# Biaxial strain in the (001) plane required for a target in-plane stress in Ta2O5 (Cmmm)

At which biaxial strain in the (001) plane does the in-plane stress of Ta2O5 (Cmmm) come to −2.824 GPa, within 0.600 GPa? Calculations with rev-vdW-DF2 in CP2K are used to answer this. Only the following settings can be computed: -1, -0.5, +0.5 and +1 %.

Starting at −1 %, the result is −6.192 GPa.
The next run uses −0.5 % and gives −3.017 GPa. It was chosen because the value so far is too low and more stretching needs more tensile stress.
This is within the tolerance, and the search ends here.